The search covers 8 films that contain barium. Sought: a maximum atomic spin moment of 2.54 μB within 0.07 μB, calculated with r2SCAN in VASP, one candidate per run. Structures: relaxed with PBEsol before these calculations. Candidates and their density of states near the Fermi level from prior calculations:

| candidate | crystal structure | film | DOS within 0.2 eV of the Fermi level (states/eV per atom) |
|---|---|---|---|
| BaCo2Ge2(100) | I4/mmm | 4.0 Å | 0.566 |
| BaCo2As2(101) | I4/mmm | 3.7 Å | 0.645 |
| Ba2CoPdAs2(11-20) | – | 9 Å, Co at the surface | 0.427 |
| BaMn2Sb2(101) | I4/mmm | 4.2 Å | 0.439 |
| BaFe2AsP(100) | I4mm | 3.8 Å | 0.373 |
| Ba2TiMnTeSe5(10-10) | – | 12 Å, Te at the surface | 0.269 |
| Ba2TiMnSe5S(10-10) | – | 12 Å, S at the surface | 0.195 |
| Ba2TiMnSe6(10-10) | – | 12 Å, Se at the surface | 0.243 |

Earlier results for films that contain barium show that a higher density of states near the Fermi level mostly goes with a smaller maximum atomic spin moment. This guides the choice of the next candidate.

First run on Ba2TiMnTeSe5(10-10): 3.16 μB. A higher density of states near the Fermi level should lower the result. Candidate BaFe2AsP(100) (0.373 states/eV per atom) gives 2.58 μB. The target was 2.54 μB, and this crystal meets it. Search stopped after two runs.